For Si2Ge (P-3m1), the aim is a density of 3.38 g/cm³, within 0.01 g/cm³, by adjusting the strain along [1-100] under uniaxial stress. Each run is calculated with Tersoff in LAMMPS. Calculations are available only at -2.4, -1.2, 0, +1.2 and +2.4 %.

At 0 %, the first run yields 3.42 g/cm³.

Since stretching a crystal usually lowers its density and the present value is too high, +2.4 % is the natural next setting. It yields 3.38 g/cm³.

The search thus ends after two runs, the target of 3.38 g/cm³ being met within the tolerance.